At which biaxial strain in the (0001) plane does the density of MnFeAs (P-62m) reach 8.28 g/cm³, within 0.01 g/cm³? This is answered by calculations with PBEsol in VASP. Calculations are available only at the following settings: -2, -1, 0, +1 and +2 %.

Starting at 0 %, the result is 8.25 g/cm³. The present result is too low, and stretching a crystal usually lowers its density. This points to -1 % as the next setting. There the value comes out at 8.28 g/cm³. The deviation from the target is now within the tolerance. The search therefore ends after two runs.